A search was made for the share of Cd replaced by Mg at which the Debye temperature of CdS (zinc blende) equals 241.17 K to within 7.00 K, using PBEsol as implemented in VASP 6.6.1. Only the settings 0, 25, 50, 75 and 100 % can be examined, as the runs are restricted to these values.

The value obtained at 0 %, the starting point, is 218.26 K.
With the first run placed at one end of the range of settings and its result too low, the remaining candidates all lay on one side, and the following run, at 50 %, gave 262.49 K.
According to a linear estimate from the last two runs, the target lies near 26 %. At 25 %, the nearest setting available, the calculation yields 237.04 K.
This is close enough to the target of 241.17 K, and the search ended after three runs.